Which strain along [110] under uniaxial stress brings the volume per atom of BN (zinc blende) to 5.89 Å³, within 0.01 Å³, was established by successive PBE calculations with Quantum ESPRESSO 7.5. Calculations are available only at -2.4, -1.2, 0, +1.2 and +2.4 %, so the search is confined to these settings.

The first calculation, at 0 %, gives 5.95 Å³. Because stretching a crystal usually gives it more volume, a result that is too high points to the side of the range where -2.4 % lies, and the run at that setting gave 5.84 Å³. A linear estimate based on the two most recent runs places the target near -1.3 %, so the next calculation is made at -1.2 %, the closest available setting. It yields 5.89 Å³. That result falls within the tolerance, which brought the search to an end.